The aim is to find, among 13 crystals that contain boron, one with a minimum optical phonon frequency of 53.68 cm⁻¹ to within 10.00 cm⁻¹. Candidates are calculated one after another using PBEsol in Quantum ESPRESSO.

The table below gives the mean atomic mass of each candidate, which is available in advance.

```
candidate         mean atomic mass (u)
BAs (wurtzite)                    42.9
YB6 (Pm-3m)                       22.0
B5As2P3 (R3m)                     29.7
LiBC (P6_3/mmc)                    9.9
Cd3BN3 (P4/mmm)                   55.7
Sc2BC2 (I4/mmm)                   24.9
BPC2 (Pmm2)                       16.5
GaBN2 (P3m1)                      27.1
InBAsP (P3m1)                     57.9
AlB2N3 (I-4m2)                    15.1
Ti3PbB (Pm-3m)                    72.3
B4PN3 (P3m1)                      14.5
AlGa2BN4 (P-42m)                  29.2
```

For crystals that contain boron, earlier results indicate that the minimum optical phonon frequency is mostly lower where the mean atomic mass is higher. This trend guides the choice. For the first candidate, YB6, the minimum optical phonon frequency comes out as 106.39 cm⁻¹. Because the last result is too high, B5As2P3 is chosen next for its higher mean atomic mass, 29.7 u. It yields 105.61 cm⁻¹. This is too high, so a crystal with a higher mean atomic mass comes next: BAs, whose mean atomic mass is 42.9 u. It gives 130.34 cm⁻¹. Contrary to the rule of thumb, BAs gives a value further from the target, which shows that the mean atomic mass is not the only factor. Further candidates are calculated. A higher mean atomic mass is needed after this high result, and Cd3BN3, at 55.7 u, is calculated next, giving 51.27 cm⁻¹. The result matches the target of 53.68 cm⁻¹ within the tolerance, so this is the crystal that was looked for.